At which biaxial strain in the (001) plane does the density of MnS (rock salt) reach 4.665 g/cm³, within 0.020 g/cm³? Calculations with rev-vdW-DF2 in VASP 6.6.1 answer this. Only the settings -2.4, -1.2, 0, +1.2 and +2.4 % are available for a run, and the search stays within them.

At +1.2 %, the first calculation yields 4.483 g/cm³.

At this point the value is too low. The next run uses -1.2 %, because stretching a crystal usually lowers its density, and it gives 4.657 g/cm³. That is close enough to the target of 4.665 g/cm³, and the search ends here.